# The lattice parameter c of BN (P-6m2) as a function of share of B replaced by Al

Problem: determine the share of B replaced by Al that gives BN (P-6m2) a lattice parameter c of 6.420 Å ± 0.030 Å. Method: rVV10, as run in Quantum ESPRESSO. The setting can take only the values 0, 16.7, 50, 83.3 and 100 %, and each run uses one of these.

At 83.3 %, the starting point, the result is 6.258 Å. The result falls short of the target, but from one run alone the direction of change is unknown. A second run at 50 % gives 6.429 Å. This agrees with the target of 6.420 Å to within the tolerance, which ends the search after two runs. Interpolation between the calculated points puts exactly 6.420 Å near 51.8 %.